The question is which share of O replaced by S brings the volume per atom of Li2O (antifluorite) to 11.2 Å³, within 0.4 Å³. It is answered by PBEsol calculations carried out with the unnamed code. Runs are available at 0, 25, 50, 75 and 100 % and at no intermediate or further settings.

The first calculation is done at 25 % and gives 9.7 Å³. Because the value is too low and one point does not give the direction, the next run is at 50 %. The result is 11.4 Å³. The result is within the tolerance, which ends the search. In total, two runs were needed.